We search 10 films that contain sodium for one with an ionisation energy of 3.36 eV, allowing 0.10 eV either way. Each candidate is calculated on its own, with LDA in Quantum ESPRESSO. Before these calculations, the crystal structures had been relaxed with a different method, PBEsol.

Earlier calculations give us the band gap of every candidate, listed here:

```
candidate        crystal structure                    film  band gap (eV)
NaYSO(11-20)                  P3m1                   8.5 Å           2.71
Na2O(111)             antifluorite                  16.0 Å           1.71
NaAgH2F4(010)                 C2/m                   8.8 Å           2.51
NaSbTeSe(11-20)                R3m                  10.6 Å           0.78
NaBr(110)                rock salt                  12.6 Å           3.45
NaSi2N3(110)                Cmc2_1                  14.3 Å           3.19
NaHO(010)                   P2_1/m                  10.1 Å           2.56
NaAsBrF5(001)                    –  8 Å, Br at the surface           2.74
NaGaTe2(101)                I4/mcm                  15.5 Å           0.58
Na3Sb(0001)               P6_3/mmc                  18.9 Å           0.46
```

For films that contain sodium, a larger band gap mostly goes with a higher ionisation energy, as earlier results show. That helps us decide which candidate to try.

1. The first candidate is NaYSO(11-20), which gives 5.07 eV.
2. To bring the value down, we go to a crystal with a smaller band gap: Na2O(111), at 1.71 eV. This gives 3.40 eV.

That is the crystal we wanted. The search ends here.